Screening crystals that contain niobium for a target formation energy

Which of 13 crystals that contain niobium has a formation energy of -2.7017 eV/atom within 0.1000 eV/atom? Candidates calculated in turn with PBEsol using VASP.

Volume per atom for each candidate, from earlier calculations:

| candidate | structure | volume per atom (Å³) |
|---|---|---|
| Nb2MoSi6 | C222 | 14.0 |
| TaNb2N3 | P3m1 | 12.8 |
| ScTaNb2Mn2 | Imm2 | 15.9 |
| TiTa2NbC4 | P2/m | 10.7 |
| NbSiGe2Sn2C2 | P3m1 | 18.7 |
| ZrNb3Si4 | Pm | 15.6 |
| TiTa2Nb3N6 | Cm | 10.3 |
| TaNbAl2O8 | Imm2 | 10.3 |
| TaNbC2 | P4/mmm | 11.0 |
| Nb2CN | Pmmn | 10.8 |
| Ta3Nb2VAsP5 | Cm | 15.4 |
| Li2TaNbO6 | C2 | 11.9 |
| Li3NbTe4 | P-43m | 34.5 |

Previous results for crystals that contain niobium: larger volume per atom, mostly higher formation energy. Used to order the candidates.

First candidate: TaNbAl2O8. Formation energy: -2.9439 eV/atom.

This is too low, so the next candidate has a larger volume per atom: Li2TaNbO6, with 11.9 Å³. It gives -2.6793 eV/atom.

This crystal fits. No further candidates checked.